At which biaxial strain in the (010) plane does the mean nearest-neighbour distance of ScNbSn4 (F222) reach 2.9754 Å, within 0.0040 Å? Calculations with PET-OMat-S in UPET 0.3.1 answer this. At settings other than 0, +1, +2 and +3 %, no runs can be done.

With 0 % as the starting point, the value is 2.9506 Å.
The value so far is too low. Since stretching a crystal usually moves its atoms apart, the next run moves to +1 %, which gives 2.9766 Å.
The target of 2.9754 Å is met within the tolerance, and the search is complete after two runs.
For exactly 2.9754 Å, interpolation gives about +0.95 %.